HfW2CN2 (P3m1): the pressure that gives a density of 15.42 g/cm³ within 0.03 g/cm³ is sought. Each run uses PBEsol in VASP. The grid of settings is fixed at 0, 3, 6, 9 and 12 GPa, so every run has to use one of these.

The starting run, at 0 GPa, yields 15.30 g/cm³.

As pressure raises the density, a value that is too low calls for a step toward 3 GPa. That run gives 15.43 g/cm³.

This is within tolerance of the target, so the search ends.

For exactly 15.42 g/cm³, interpolation gives about 2.77 GPa.